For CoNi3Si2 (Pmc2_1), the shear strain between [100] and [010] is sought at which the mean nearest-neighbour distance equals 2.2807 Å within a tolerance of 0.0008 Å. The calculations are done with r2SCAN in VASP 6.6.1. Runs are possible at 0, +1.5, +3 and +4.5 %, and at no intermediate or other setting.

The first run, at 0 %, gives 2.2853 Å.

The first run, at the extreme setting, gave a value that was too high, which leaves only one direction open. The run at +1.5 % comes next and yields 2.2810 Å. This lies within the tolerance of the target value, and no further runs are needed.